Among 11 crystals of space group P3m1, I looked for one with a basal-plane phonon-limited hole mobility at 300 K of 1192.6 cm²/(V s), within 20.0 cm²/(V s), calculating one at a time with r2SCAN in VASP 6.6.1. Mobilities combine HSE06 bands (VASP) with GGA electron–phonon couplings (Quantum ESPRESSO).

Here is the band gap for each candidate, taken from earlier calculations:

| candidate | band gap (eV) |
|---|---|
| ZrZnN2 | 2.48 |
| AlGaBP3 | 1.28 |
| Al2BAsP2 | 0.88 |
| Ga3AsP2 | 1.62 |
| GaSiCN | 3.32 |
| AlIn2As3 | 0.69 |
| Al2InAs3 | 1.37 |
| AlIn2Sb3 | 0.55 |
| HfZnN2 | 2.70 |
| Zn3Se2S | 1.95 |
| AlIn2P3 | 1.69 |

For crystals of space group P3m1, previous results suggest that the band gap and the basal-plane phonon-limited hole mobility at 300 K mostly move in opposite directions. Candidates with a larger band gap should therefore have a lower basal-plane phonon-limited hole mobility at 300 K, and I chose on that basis.

The first candidate was AlGaBP3, and its basal-plane phonon-limited hole mobility at 300 K came out as 338.9 cm²/(V s). Too low, so I picked AlIn2Sb3, whose band gap of 0.55 eV is smaller. Its result was 1189.2 cm²/(V s). The target is met by AlIn2Sb3, with 1189.2 cm²/(V s), and the search needed two runs.